Adjusting the density of states near the Fermi level of TiMo3Te5Se3 (P3m1) by biaxial strain in the (0001) plane

At which biaxial strain in the (0001) plane does TiMo3Te5Se3 (P3m1) have a density of states near the Fermi level of 0.273 states/eV per atom, within 0.001 states/eV per atom? Calculations with optB88-vdW in SIESTA 5.4.2 provide the answer. These calculations start from structures relaxed with rev-vdW-DF2, not with the method used for the properties themselves. We cannot choose the setting freely, because runs are possible only at -3, -1.5, 0, +1.5 and +3 %.

The search begins at 0 %, where the value is 0.299 states/eV per atom.

That is too high, and a single run does not show which way to move, so a second run follows at −3 %. It gives 0.365 states/eV per atom.

Drawing a straight line through the last two results, we expect the target near +1.2 %. We run the closest available setting, +1.5 %, and obtain 0.275 states/eV per atom.

That step was not large enough, although the direction was correct. At +3 %, further along, the result is 0.270 states/eV per atom.

The search therefore ends without a setting that reaches the target within the tolerance. The results for +1.5 % and +3 %, which sit next to each other in the range, bracket the target of 0.273 states/eV per atom, but both lie outside the tolerance. The best we can report is +1.5 %, with 0.275 states/eV per atom, and a linear interpolation places the target at roughly +2.1 %.